Setting the pressure to reach a target density in ZrInCu2 (Heusler)

This section finds the pressure that gives ZrInCu2 (Heusler) a density of 9.056 g/cm³, within 0.030 g/cm³. All runs used PET-OMAD-S as implemented in UPET. Only 0, 2, 4, 6 and 8 GPa are available as settings for the runs.

The first run, at 0 GPa, gives 8.672 g/cm³.
The current result is too low. Because pressure raises the density, the search moved to 2 GPa, which gave 8.813 g/cm³.
From a straight line through the last two results, the target lies at about 5.4 GPa. At 6 GPa, the closest setting, the value is 9.073 g/cm³.
With 9.073 g/cm³ at 6 GPa, the target is met after three runs.

All runs described above are collected in the following table, in order.

```
pressure (GPa)	density (g/cm³)
0	8.672
2	8.813
6	9.073
```